### How to screen films with (11-20) faces for a target electron affinity

In this example, the question is which of 12 films with (11-20) faces has an electron affinity of 4.657 eV, within 0.020 eV. We calculate the electron affinity for one candidate at a time, using PBE+D3 in VASP. For the geometry, the structures were taken as relaxed earlier with PBE. Since the band gap of each candidate was calculated earlier, we can list it right away:

| candidate | crystal structure | film | band gap (eV) |
|---|---|---|---|
| Si3SnC4(11-20) | P3m1 | 8.1 Å | 0.29 |
| MgGeN2(11-20) | P3m1 | 6.5 Å | 0.99 |
| MgZnO2(11-20) | R3m | 9.8 Å | 1.84 |
| MgCdTe2(11-20) | R3m | 11.6 Å | 1.72 |
| GaInSbAs(11-20) | P3m1 | 4.4 Å | 1.48 |
| Si2GeC(11-20) | R3m | 3.6 Å | 0.88 |
| CaGaGeH(11-20) | P3m1 | 10.4 Å | 0.53 |
| Si3C(11-20) | R3m | 3.4 Å | 0.79 |
| Al2BiAs(11-20) | P3m1 | 8.6 Å | 1.02 |
| MgCdSe2(11-20) | P3m1 | 4.3 Å | 2.59 |
| CuCl(11-20) | wurtzite | 7.7 Å | 1.42 |
| Ga2SbAs(11-20) | R3m | 8.5 Å | 0.76 |

Here a trend helps: among films with (11-20) faces, a larger band gap mostly goes with a smaller electron affinity, according to earlier results. This guides which candidate to try next.

1. As a first try, MgCdTe2(11-20) gives 3.804 eV.
2. This is too low, so a crystal with a smaller band gap is taken next: Si3SnC4(11-20), with 0.29 eV. It gives 4.657 eV.

Here we have found the crystal we wanted, after two runs.